One candidate at a time, HSE06+D3(BJ) calculations in VASP 6.6.1 give the ionisation energy of 12 films with (11-20) faces, until one reaches 8.6 eV within 0.1 eV. These calculations start from structures relaxed with another method, PBE. The table below collects the band gap of all candidates, as obtained in earlier calculations.

```
candidate,crystal structure,film,band gap (eV)
Al3SbAsP(11-20),P3m1,4.1 Å,2.575
Cd2SeS(11-20),P3m1,6.4 Å,2.770
CuCl(11-20),wurtzite,7.6 Å,3.119
Sr2AgAuBi2(11-20),P-6m2,9.8 Å,0.657
LiCl(11-20),wurtzite,7.9 Å,7.149
InN(11-20),wurtzite,7.1 Å,1.281
Na6BiSb(11-20),P-6m2,13.6 Å,0.447
RbKH2(11-20),R-3m,6.2 Å,3.063
ZnCd2S3(11-20),P3m1,6.1 Å,2.944
CdHgSeS(11-20),P3m1,8.6 Å,2.008
ZnCdTe2(11-20),R3m,9.0 Å,2.292
Al2Ga2InAs5(11-20),R3m,8.2 Å,1.767
```

Among films with (11-20) faces, a larger band gap mostly goes with a higher ionisation energy, according to earlier results. This guides the choice of candidates.

For CdHgSeS(11-20), the first candidate, the result is 6.4 eV. To raise the result, the search moves to a larger band gap, choosing CuCl(11-20) (3.119 eV). Its result is 6.3 eV. Contrary to the rule of thumb, CuCl(11-20) lies further from the target, which shows that band gap alone does not decide. The search goes on. To raise the result, the search moves to a larger band gap, choosing LiCl(11-20) (7.149 eV). Its result is 8.6 eV. The result is close enough to the target, and the search stops at this crystal.